Strain along [100] under uniaxial stress needed for the target uniaxial stress of Ga6AsP5 (P-4m2)

Using PET-MAD-S 1.6 in UPET, we search for the strain along [100] under uniaxial stress at which the uniaxial stress of Ga6AsP5 (P-4m2) equals 0.54 GPa within 0.10 GPa. Calculations can be run at -1, -0.5, +0.5 and +1 % and at no other settings.

At -1 %, the first run gives -1.31 GPa. So far the result is too low, and more stretching needs more tensile stress. The search therefore moves to +0.5 %, giving 0.57 GPa. 0.57 GPa at +0.5 % meets the target of 0.54 GPa. Total: two runs.